Setting the distance to the site's neighbours of Al2SbAs (Cm) by adjusting the share of Al replaced by Ge

The task is to find the share of Al replaced by Ge at which Al2SbAs (Cm) has a distance to the site's neighbours of 2.6230 Å, to within 0.0030 Å. The distance to the site's neighbours is calculated with PET-OMat-S+D3(BJ) in UPET 0.3.1. We are restricted to runs at 0, 4.17, 8.33 and 16.67 %.

The first run, at 16.67 %, gives 2.6543 Å. Next comes 8.33 %, which gives 2.6242 Å. It is chosen because the first run, made at the extreme setting, gave a value that was too high, so only settings on the opposite side are left to try. This meets the target of 2.6230 Å within the tolerance, and the search ends.